Crystals that contain oxygen screened for a given Young's modulus

This page records a search among 13 crystals that contain oxygen for a Young's modulus of 145 GPa, within 5 GPa. Each candidate is calculated in turn with SevenNet-l3i5 in SevenNet 0.13.0.

For reference, formation energy is listed below for all candidates, taken from calculations made earlier.

| candidate | structure | formation energy (eV/atom) |
|---|---|---|
| Lu2Sn2O7 | C2/m | -2.4904 |
| SrGa2Ge2O8 | P-3 | -2.0016 |
| Na2PbO2 | I4/mmm | -0.9657 |
| CuBiO3 | R-3c | -0.7493 |
| Ba2SnPbO6 | P4/mmm | -1.9285 |
| Gd4Lu3ScO12 | P-1 | -3.5293 |
| Hf2ZnO5 | Cmcm | -2.9710 |
| Rb8NbGaO8 | C2/m | -1.4383 |
| Ca2ZnCdO4 | P4/mmm | -2.0098 |
| MgCdS2O8 | Amm2 | -1.6126 |
| LaTi2BiO6 | P4/mmm | -2.6094 |
| Ca2Ir2S5O | Amm2 | -0.8898 |
| CdSnO3 | C2/m | -1.3488 |

Earlier results for crystals that contain oxygen show that those with a higher formation energy mostly have a lower Young's modulus. This was used to guide the choice of candidates. The first candidate is Na2PbO2, for which 46 GPa is obtained. The result is below the target. Lu2Sn2O7, whose formation energy is lower (-2.4904 eV/atom), is calculated next, and 98 GPa is obtained. With the result below the target, Gd4Lu3ScO12 is calculated next, as its formation energy of -3.5293 eV/atom is lower. This yields 180 GPa. The linear estimate from the last two results is a formation energy of about -3.0859 eV/atom. The remaining candidate nearest to that is Hf2ZnO5, at -2.9710 eV/atom, and it gave 144 GPa. With this, the sought crystal is found, and no further candidates were calculated.